The biaxial strain in the (001) plane is varied for InP3O9 (Cc). The aim is a volume per atom of 13.764 Å³, with a tolerance of 0.010 Å³. Quantum ESPRESSO computes each run with PBE. We can run the calculation at -1.5, -1, -0.5 and 0 %, and at no other setting.

A run at 0 % comes first. It returns 13.850 Å³. The value so far is too high. We know that stretching a crystal usually gives it more volume. The next setting is therefore -1 %. It gives 13.671 Å³. A linear estimate puts the target at about -0.48 %. The closest setting we can use is -0.5 %. This yields 13.759 Å³. This matches the target of 13.764 Å³ within the tolerance. The search ends after three runs.